### Searching crystals of space group Pmm2 for a chosen density

The task is to find, among 10 crystals of space group Pmm2, one with a density of 7.60 g/cm³, give or take 0.20 g/cm³. Each candidate is calculated in turn with MACE-MPA-0 in MACE.

Each candidate comes with a known mean atomic mass:

| candidate | mean atomic mass (u) |
|---|---|
| Mn2FeCu4Pt | 77 |
| ZrHfGe2N4 | 59 |
| Fe2CoNi4Pt | 75 |
| TaNbSiC | 78 |
| Ba2ScTaO6 | 60 |
| BaSrZr2O6 | 50 |
| Al4Ni2CuIr | 60 |
| Co6NiPd | 65 |
| LiZr2Hf | 92 |
| GaAl3N4 | 26 |

In earlier results for crystals of space group Pmm2, those with a higher mean atomic mass mostly had a higher density. This rule shapes which candidate comes next.

Starting with Co6NiPd, we get 9.33 g/cm³. That is too high, so the next candidate should have a lower mean atomic mass. The choice is BaSrZr2O6, whose mean atomic mass is 50 u. It gives 5.52 g/cm³. Following a straight line through the last two points leads to a mean atomic mass of about 58 u. Among the remaining crystals, ZrHfGe2N4 is closest, at 59 u. It yields 7.61 g/cm³. This crystal matches 7.60 g/cm³ closely enough. The search is over.